We want to know at which share of S replaced by Se the transverse speed of sound of GaCd2AgS4 (I-42m) comes to 1.87 km/s, allowing a deviation of 0.02 km/s. Calculations with PBEsol in the unnamed code give the answer. You may choose only among 0, 25, 50, 75 and 100 %, since no other settings can be run.

The search begins with a run at 75 %, which gives 1.78 km/s.
The result lies too low. One point alone does not show the trend, so we add a run at 100 %, which yields 1.73 km/s.
A straight line through the last two runs reaches the target at about 30 %. The nearest available setting is 25 %, which gives 1.92 km/s.
The last two runs define a straight line, which crosses the target at about 45 %. At 50 %, the nearest available setting, the result is 1.84 km/s.
Since 25 % and 50 % are neighbours and their results bracket 1.87 km/s without either being close enough, no setting satisfies the tolerance. We report 50 % as the closest, with 1.84 km/s, and note that linear interpolation gives about 41 % for the target.

The table below lists all the runs described above, in the order in which they were carried out.

```
share replaced (%)  transverse speed of sound (km/s)
75                                              1.78
100                                             1.73
25                                              1.92
50                                              1.84
```